## Adjusting the density of InAlSb2 (P3m1) by biaxial strain in the (0001) plane

For InAlSb2 (P3m1), the task is to locate the biaxial strain in the (0001) plane that gives a density of 4.69 g/cm³, with a tolerance of 0.01 g/cm³. The runs are done with SevenNet-0 in SevenNet 0.13.0. We cannot choose the setting freely, because runs are possible only at -1.2, 0, +1.2 and +2.4 %.

Our first run is at +1.2 %. It gives 4.75 g/cm³. Our current result is too high. We know from physics that stretching a crystal usually lowers its density. This points to +2.4 % as the next setting, and the calculation gives 4.69 g/cm³. This result is close enough to the target of 4.69 g/cm³, and the search stops after two runs.